## Electron mean free path at 300 K of LiAl (Fd-3m) as a function of pressure

Question: at which pressure does the electron mean free path at 300 K of LiAl (Fd-3m) reach 12.33 nm, within 0.20 nm? Calculations with PBEsol in the unnamed plane-wave code answer it. The calculations can be done at 0, 5, 10, 15 and 20 GPa and at no other setting.

A first calculation at 5 GPa yields 13.88 nm.

The result exceeds the target. To find the direction, a second run is made at 15 GPa. Result: 15.92 nm.

A straight line through the last two runs reaches the target at about −2.6 GPa. The nearest available setting is 0 GPa. It gives 12.31 nm.

The tolerance is met. The search stops here.

Below is every run from the text above, in the order of calculation.

```
pressure (GPa),electron mean free path at 300 K (nm)
5,13.88
15,15.92
0,12.31
```